**Finding the biaxial strain in its plane that gives W3Se5S (single layer) a set mean nearest-neighbour distance**

Target: a mean nearest-neighbour distance of 2.501 Å for W3Se5S (single layer), within 0.001 Å. Calculations with revPBE in GPAW search over biaxial strain in its plane. Only the settings 0, +0.5, +1 and +2 % are available for runs.

The first run, at +1 %, gives 2.505 Å. Because stretching a crystal usually moves its atoms apart, a value that is too high points to +0.5 %. That setting gives 2.502 Å. That meets the target of 2.501 Å within tolerance. The search stops here, after two runs.